## Screening crystals of space group Pmm2 for a given density

Using PBE in the unnamed plane-wave code, I calculate the density of one candidate at a time, looking among 14 crystals of space group Pmm2 for a value of 4.19 g/cm³ within 0.30 g/cm³.

The table shows the mean atomic mass, which is known for all candidates.

```
candidate,mean atomic mass (u)
Pt3Ru5,136
MnCo2Pt,92
SnC7,25
ZrWMo2Si4,72
TiSi3O8,22
Ba2VGaO6,49
VSnPbC,97
TiSnPb2Se6,105
BaSrSnPbO6,65
TaNb2Co8Ni,75
Mn2FeCo3Ni6,58
Co11Ru,62
Ga4SbAs2P,73
SiGe2C,46
```

Among crystals of space group Pmm2, a higher mean atomic mass has mostly gone with a higher density in earlier results. This guides which candidate I try next. I start with VSnPbC, which gives 7.04 g/cm³. The result is above the target. Next is ZrWMo2Si4, whose mean atomic mass is lower at 72 u. It gives 7.65 g/cm³. For ZrWMo2Si4, the value went the wrong way, which shows that the mean atomic mass is only part of the picture. To lower the result, a candidate with a lower mean atomic mass was selected: SiGe2C, with 46 u. It gives 4.71 g/cm³. That is too high, so I turn to a crystal with a lower mean atomic mass: SnC7, at 25 u. It gives 5.33 g/cm³. Against the rule of thumb, SnC7 moved the value away from the target. The mean atomic mass does not decide everything. We are above the target, which points to a lower mean atomic mass. The next candidate is TiSi3O8, with a mean atomic mass of 22 u, and it gives 4.13 g/cm³. It matches the target of 4.19 g/cm³, and I stop after five runs.